# Finding the share of In replaced by Al at which InN (zinc blende) reaches a target maximum zone-centre vibration frequency

Calculations at the PBE level in VASP were used to locate the share of In replaced by Al at which InN (zinc blende) attains a maximum zone-centre vibration frequency of 536.8 cm⁻¹, to within 8.0 cm⁻¹. Runs can be carried out only at 0, 25, 50, 75 and 100 %, with no intermediate settings.

The search starts at 50 % with a result of 632.9 cm⁻¹.

With the value above the target and only one point available, we added a run at 0 %, which yields 539.0 cm⁻¹. This agrees with the target of 536.8 cm⁻¹ within the tolerance, and the search therefore ends here.